## Picking one of the crystals of four elements by its effective hole mass

Among 9 crystals of four elements, which one has an effective hole mass close to 3.834 mₑ? We accept anything within 0.090 mₑ. Each run is a PBEsol calculation in Quantum ESPRESSO 7.5. Before these calculations, the crystal structures had been relaxed. The method for that was r2SCAN.

First, the known values. Earlier calculations give each candidate's band gap, as listed here.

```json
[
  {"candidate": "BaTiSO2", "structure": "P4/mmm", "band gap (eV)": 0.553},
  {"candidate": "Zr2SiGeO8", "structure": "I-4", "band gap (eV)": 4.053},
  {"candidate": "MgSiSnO5", "structure": "Amm2", "band gap (eV)": 2.433},
  {"candidate": "SrCaC2O6", "structure": "Pmc2_1", "band gap (eV)": 4.791},
  {"candidate": "SrMgC2O6", "structure": "Pmc2_1", "band gap (eV)": 4.299},
  {"candidate": "YScIn2N4", "structure": "Cm", "band gap (eV)": 1.115},
  {"candidate": "Zn2CdHgS4", "structure": "Cm", "band gap (eV)": 0.726},
  {"candidate": "CaTiSO2", "structure": "P4/mmm", "band gap (eV)": 0.841},
  {"candidate": "ScGaIn2N4", "structure": "Cm", "band gap (eV)": 1.004}
]
```

We can lean on earlier results for crystals of four elements. In those, the effective hole mass is mostly larger where the band gap is larger. So we pick candidates with that in mind.

First up is SrMgC2O6, which gives 2.322 mₑ. We fell short. So we pick SrCaC2O6, which has a larger band gap of 4.791 eV. The result is 3.859 mₑ. This meets 3.834 mₑ within the tolerance. So the search has found its crystal.